On the biaxial strain in the (010) plane required for a target volume per atom in AlGa2P3 (Cm)

This section determines the biaxial strain in the (010) plane at which the volume per atom of AlGa2P3 (Cm) reaches 21.0 Å³, within 0.1 Å³. The answer is obtained from r2SCAN calculations in VASP. The available runs are restricted to the settings -1, 0, +1 and +2 %.

At -1 %, the first run yields 20.0 Å³.

It is known that stretching a crystal usually gives it more volume. With the present value too low, the appropriate next setting is +1 %, and it gives 20.6 Å³.

The last two results, joined by a straight line, reach the target at roughly +2.3 %. At +2 %, the nearest available setting, the result is 20.9 Å³.

This lies within the tolerance, and the search is complete after three runs.